Searching crystals of three elements for a target shear modulus

Target: a shear modulus of 107.81 GPa, within 4.00 GPa, among 11 crystals of three elements. Candidates are computed one by one using r2SCAN+D3(BJ) in VASP 6.6.1. Earlier calculations give the volume per atom of each candidate:

```
candidate         structure  volume per atom (Å³)
GaInS2                  R3m                  23.9
SiGeS4               I4_1/a                  21.4
B2SbAs                P-4m2                  15.7
InGeTe3               P-31m                  31.9
HgCdSe2               P-4m2                  28.8
PdTeSe                 P3m1                  21.8
CdSnAs2                R-3m                  22.4
SrSnO3     cubic perovskite                  13.3
Si2Te3S                  P1                  33.0
Bi2Se2S                R-3m                  28.0
HgCdTe2               P-4m2                  34.8
```

For crystals of three elements, earlier results mostly pair a larger volume per atom with a lower shear modulus, and this guides the search. The search begins with PdTeSe, at 20.17 GPa. Since the value is too low, we pick B2SbAs with its smaller volume per atom (15.7 Å³) and obtain 110.31 GPa. The target, 107.81 GPa, is met within tolerance, so the search ends with this crystal after two runs.